I looked for a crystal among 15 crystals of three elements whose density is 3.016 g/cm³ to within 0.500 g/cm³, computing one at a time with r2SCAN in VASP 6.6.1.

Each candidate's mean atomic mass is known in advance:

| candidate | structure | mean atomic mass (u) |
|---|---|---|
| MgZn4O5 | Cm | 37 |
| Cs3AuS | P6_3/mmc | 126 |
| MgWO4 | P2/c | 45 |
| TiAl2Ag | P4/mmm | 52 |
| Lu3AlN | Pm-3m | 113 |
| ZnCdO2 | P-6m2 | 52 |
| Si5Ge6Pb | Cm | 65 |
| TaNb4N5 | P-6m2 | 62 |
| Ta2Nb3As5 | R-3m | 102 |
| Sc2PCl | Fmmm | 39 |
| AlIn3Sb4 | Cm | 107 |
| AlFe2Mo | Heusler | 59 |
| PtIr5W6 | Pmm2 | 188 |
| HfTaN | P31m | 124 |
| Ti2SnO6 | C2 | 34 |

Among crystals of three elements, those with a higher mean atomic mass have mostly had a higher density in earlier results. That guides which candidate to try.

1. MgZn4O5 goes first and gives a density of 5.127 g/cm³.
2. Too high. A lower mean atomic mass should help, so Ti2SnO6 (34 u) comes next and yields 3.231 g/cm³.

It matches 3.016 g/cm³, which ends the search after two runs.